Problem: which of 13 crystals of space group Cm has a mean nearest-neighbour distance of 2.510 Å, within 0.030 Å? The mean nearest-neighbour distance is calculated with PET-OMat-S in UPET, one candidate at a time.

Each candidate's mean atomic mass is listed here:

| candidate | mean atomic mass (u) |
|---|---|
| ZrTi3CrN5 | 35.69 |
| Na2Bi2TeS3 | 85.97 |
| Ge4SnTe5 | 104.72 |
| Sc2SiGeO7 | 27.51 |
| Al3GaIn2As6 | 69.15 |
| Al3GaB2As5P | 48.16 |
| LiVSeS | 42.23 |
| Zn2Cd3S5 | 62.83 |
| AlGa5In2As8 | 75.29 |
| Ga4AsN3 | 49.48 |
| AlGa4InAs5P | 68.86 |
| Ta3Si4Ge2C5 | 61.46 |
| SiGe8SnC2 | 62.65 |

Earlier results for crystals of space group Cm show that those with a higher mean atomic mass mostly have a larger mean nearest-neighbour distance. This guides the choice of the next candidate.

For Zn2Cd3S5, the first candidate, the calculation gives 2.443 Å. Below the target: a higher mean atomic mass is needed, and AlGa4InAs5P, at 68.86 u, gives 2.468 Å. The straight line through the last two points meets the target at a mean atomic mass near 78.99 u. The candidate closest to this is AlGa5In2As8 (75.29 u): 2.510 Å. Here the crystal meets the target of 2.510 Å, and no further candidates need checking.